Looking for the right mean nearest-neighbour distance among crystals of two elements

Using optB88-vdW in CP2K 2026.2, we look for a crystal with a mean nearest-neighbour distance of 2.32 Å, within 0.04 Å, among 12 crystals of two elements. The candidates are calculated one by one. Before starting, here is the mean atomic mass of every candidate:

```
candidate  structure  mean atomic mass (u)
LiIn       CsCl type                    61
NbPd2           Immm                   102
TaGa3         I4/mmm                    98
CaIn2       P6_3/mmc                    90
PdSe2           Pbca                    88
MgS        rock salt                    28
ZrN        NiAs type                    53
TiO2          P2_1/c                    27
VN           WC type                    32
SiC3             R3m                    16
Lu2S3           R-3c                    89
TiC        rock salt                    30
```

For crystals of two elements, a higher mean atomic mass mostly goes with a larger mean nearest-neighbour distance, according to earlier results. This helps us decide which candidate to try.

The first candidate is NbPd2, and its mean nearest-neighbour distance comes out as 2.81 Å. Since we are above the target, we move to a lower mean atomic mass and try ZrN, with a mean atomic mass of 53 u. This gives 2.31 Å. That meets the target of 2.32 Å within the tolerance, so this is the crystal we wanted.